### Setting the minimum direct gap of MgF2 (rutile) by biaxial strain in the (001) plane

This memo records a search for the biaxial strain in the (001) plane at which MgF2 (rutile) has a minimum direct gap of 11.823 eV, within 0.020 eV, using G0W0@LDA in ABINIT. Before these calculations, all structures had been relaxed with PBEsol. Runs are available only at the following settings: -3.6, -2.4, -1.2 and 0 %.

Run 1 at 0 %: 11.767 eV.

The extreme setting used first gave a value below the target, so the search continues on one side only, with −1.2 %. The result is 11.861 eV. The results for the adjacent settings −1.2 % and 0 % enclose 11.823 eV, yet each lies outside the tolerance. The closest result belongs to −1.2 % and amounts to 11.861 eV. Joining the two results by a straight line gives an estimate of about −0.7 % for the target.